The task is to find the share of V replaced by Cr at which the lattice parameter b of VBrO (single layer) reaches 3.89 Å, within 0.01 Å. Calculations with PET-OMat-S in UPET 0.3.1 answer it. Only 0, 25, 50, 75 and 100 % can be used. Other settings are not available for runs.

First run: at 75 %, the value is 3.94 Å.

The value is above the target. One run does not show which way to go. So a second run is made at 25 %, giving 3.89 Å.

This lies within the tolerance. The search took two runs.